Calculations with LDA in CP2K 2026.2 are used to identify, among 13 crystals that contain gallium, a crystal with a band gap of 2.0 eV, within 0.1 eV. Candidates are taken one at a time.

The table below lists each candidate together with its mean atomic mass, which is already known.

```
candidate    structure  mean atomic mass (u)
GaAgO2        P6_3/mmc                  52.4
Ga5InN6             Cm                  45.6
GaInB2N4            Pm                  32.8
GaInTe2          P-3m1                 109.9
GaBiTeSe2         P3m1                 112.8
Zn2Al3GaO8          Cm                  29.2
Al2GaInN4         Pmm2                  36.8
AlGaInSb3         Imm2                  96.1
Ga2BSbN2          P3m1                  50.0
GaInB2N4          Amm2                  32.8
GaBN2              R3m                  27.1
AlGa2In2As5        R3m                  77.1
ScGaInN3            Cm                  45.3
```

For crystals that contain gallium, a higher mean atomic mass has in earlier results usually been accompanied by a smaller band gap. The next candidate was selected accordingly.

1. Ga2BSbN2 is calculated first and gives 0.0 eV.
2. This result is too low, so a crystal with a lower mean atomic mass is taken next: GaBN2, with 27.1 u. It gives 2.8 eV.
3. To lower the result, a candidate with a higher mean atomic mass is selected: Ga5InN6 (45.6 u), giving 1.3 eV.
4. By a straight line through the last two points, the target corresponds to a mean atomic mass of about 37.0 u. Al2GaInN4, with 36.8 u, is the closest of the remaining crystals and gives 1.9 eV.

This crystal is therefore the one sought.